Matching a wanted electron affinity across films that contain lead

We search 8 films that contain lead for an electron affinity of 4.533 eV, allowing 0.010 eV. One candidate at a time is calculated with r2SCAN in GPAW. The crystal structures had been relaxed with PBEsol before these calculations. Previous calculations supply the band gap for all candidates. They are collected in the following table.

```
candidate	crystal structure	film	band gap (eV)
PbTe(110)	rock salt	9.1 Å	1.071
PbF2(111)	fluorite	3.4 Å	3.889
CdPbTe2(11-20)	R-3m	4.4 Å	1.311
Cd2Pb3Te5(100)	C2/m	6.4 Å	0.274
Ge3Pb2Te5(11-20)	–	10 Å, Pb at the surface	0.319
Pb2SeS(100)	Pmn2_1	8.6 Å	1.267
PbSe(001)	rock salt	15.4 Å	0.871
SnPb2TeSe2(100)	Immm	8.7 Å	0.455
```

Earlier results for films that contain lead show that those with a larger band gap mostly have a smaller electron affinity. This guides the choice of the next candidate.

The first candidate is PbF2(111), with an electron affinity of 3.026 eV. Too low, so we move to a smaller band gap. For Cd2Pb3Te5(100), with 0.274 eV, the result is 4.527 eV. The search ends with Cd2Pb3Te5(100), whose value of 4.527 eV meets the target of 4.533 eV.